The question is which share of Si replaced by As brings the lattice parameter b of NiSi (Pnma) to 3.379 Å, within 0.003 Å. Calculations with PBEsol in Quantum ESPRESSO answer it. The set of possible settings is limited to 0, 6.25, 12.5 and 25 %.

Run one is at 6.25 %. It gives 3.371 Å. The result lies below the target. With one point, the trend is unknown. The next run, at 25 %, gives 3.405 Å. A straight line through the last two results points to roughly 10.7 %. The next run uses 12.5 %, the nearest setting. It yields 3.381 Å. This meets the target of 3.379 Å within the tolerance. The search stops after three runs.